### The biaxial strain in the (110) plane at which BeO (zinc blende) reaches a target density

We determine the biaxial strain in the (110) plane at which BeO (zinc blende) has a density of 2.998 g/cm³. The tolerance is 0.007 g/cm³. Calculations use MS-B86bl as implemented in VASP. Calculations are available only at -1, 0, +1 and +2 %.

At 0 %, the first calculation yields 2.953 g/cm³. The current result is too low. It is known that stretching a crystal usually lowers its density. This points to -1 %, which yields 3.001 g/cm³. This is within the tolerance, so no further run is needed. Between the runs, interpolation gives about -0.94 % for exactly 2.998 g/cm³.